This report tracks a search among 11 crystals of three elements for a phonon-limited resistivity at 300 K of 38.5 μΩ cm within 1.0 μΩ cm, using r2SCAN in the unnamed plane-wave code, one candidate per run.

The table lists the Drude plasma energy of each candidate as obtained in earlier calculations.

```
candidate,Drude plasma energy (eV)
TiCu4Ag (F-43m),3.699
Lu3MgO (Pm-3m),3.415
MgScZn2 (Heusler),5.679
IrWGe2 (Heusler),5.665
TaNbW2 (F-43m),7.907
Ti2NiW (P4/mmm),4.886
ScHfSn (P4/nmm),2.793
Al3NiCu2 (P4/mmm),6.465
In3Ni2Ag (Cmmm),5.563
AlNiCu (P3m1),6.052
TiAlW2 (P4/mmm),4.928
```

The choice is guided by earlier results for crystals of three elements: there, a higher Drude plasma energy mostly means a lower phonon-limited resistivity at 300 K. The first candidate is AlNiCu, with a phonon-limited resistivity at 300 K of 7.8 μΩ cm. The value falls short, so we choose a lower Drude plasma energy. Lu3MgO, with 3.415 eV, gives 35.5 μΩ cm. A linear estimate from the last two results places the target near a Drude plasma energy of 3.129 eV. The closest remaining candidate is ScHfSn, at 2.793 eV, which gives 38.6 μΩ cm. This is the crystal that was looked for, and the search ends.